Search over biaxial strain in the (100) plane for a prescribed mean nearest-neighbour distance of W4Mo (C2/m)

Using CP2K 2026.2 with PBE, we determined which biaxial strain in the (100) plane brings the mean nearest-neighbour distance of W4Mo (C2/m) to 2.718 Å, allowing a deviation of 0.002 Å. Runs are available at 0, +0.8, +1.6 and +2.4 % and at no other settings.

We began at 0 %, which yields 2.744 Å.
Since the first run was made at an extreme setting and the value obtained was too high, the remaining settings all lie on one side. Of these, +0.8 % is the next, and it gives 2.731 Å.
The last two values, joined by a straight line, point to about +1.60 %. Since +1.6 % is the closest available setting, it was used next and gives 2.719 Å.
This meets the target within the tolerance, and the search is therefore complete.